Finding the share of As replaced by Sb that gives GaAs (zinc blende) a chosen lattice parameter a

I tried to determine the share of As replaced by Sb at which GaAs (zinc blende) reaches a lattice parameter a of 6.0211 Å, allowing a deviation of 0.0200 Å. All runs were done with PBE in SIESTA 5.4.2. The settings available to me were 0, 25, 50, 75 and 100 %, and no others.

I started at 0 % and got 5.7793 Å. The starting setting was already at the limit of the range, and the value was too low, so only one direction was left to search. The run with 25 % gave 5.9020 Å. A linear estimate from the last two runs put the target at about 49 %. I could not use that value exactly, so I ran 50 % instead and obtained 6.0190 Å. That is close enough to the target of 6.0211 Å, and the search ended after three runs.